Selection from crystals of three elements by effective electron mass

It was to be found which of 11 crystals of three elements reaches an effective electron mass of 0.824 mₑ, within 0.020 mₑ. For this, the candidates were calculated one at a time with rVV10, using Quantum ESPRESSO 7.5. For each candidate the band gap was known beforehand from earlier calculations, as shown in the following table.

```
candidate     structure  band gap (eV)
Hf3SnS8           P-3m1            0.9
ZnPb2F6          I4/mmm            3.5
SnPb5O6              Pm            0.8
Rb2CaH4          I4/mmm            3.2
B6PN5               R32            1.8
HfPtSi     half-Heusler            1.2
B6AsN5              R32            1.5
SiGeP2             P3m1            0.9
GeSn3O4            P4mm            0.7
NaYF4              R-3m            6.4
MgSnS2           P4/nmm            0.6
```

In the search, use was made of earlier results for crystals of three elements, which show that a larger effective electron mass is mostly found together with a larger band gap.

The first candidate taken was B6PN5, and its effective electron mass came out as 0.706 mₑ.

Too low, so the search moved to a larger band gap, choosing Rb2CaH4 at 3.2 eV. It gave 0.754 mₑ.

To bring the result up, ZnPb2F6 was taken next, as its band gap of 3.5 eV is larger. It gave 0.831 mₑ.

The target of 0.824 mₑ is met within the tolerance, so this crystal is the one that was sought.